Using ABINIT with PBE, we search for the pressure that brings the minimum direct gap of LiZnF3 (Cmcm) to 5.14 eV within 0.03 eV. Runs can be carried out only at 0, 4, 8 and 16 GPa, with no intermediate settings.

We start at 0 GPa and obtain 4.49 eV. The first run used a setting at one end of the available range and gave a value below the target, so only settings on one side remain. The next run, at 8 GPa, gives 4.88 eV. A straight line through the last two runs reaches the target at about 13.3 GPa. The nearest available setting, 16 GPa, gives 5.14 eV. No further adjustment is required, as this result meets the tolerance.